## Choosing the strain along [0001] under uniaxial stress at which ThAl2 (P6/mmm) attains a required density

This section looks for the strain along [0001] under uniaxial stress at which the density of ThAl2 (P6/mmm) comes to 6.744 g/cm³ (to within 0.008 g/cm³). The calculations use r2SCAN in VASP 6.6.1. A run may be requested at -1.2, 0, +1.2 and +2.4 %, but not at any other setting.

Starting at 0 %, we obtain 6.760 g/cm³. The value so far is too high. Since stretching a crystal usually lowers its density, the next setting to try is +2.4 %, which gives 6.681 g/cm³. Between 0 % and +2.4 % the value passes through the target. A run at +1.2 %, within that range, gives 6.722 g/cm³. The target of 6.744 g/cm³ lies between the results for 0 % and +1.2 %, which are neighbouring settings, yet neither result falls within the tolerance. The closer of the two is 0 %, with 6.760 g/cm³. A straight line between the two results reaches the target at about +0.5 %.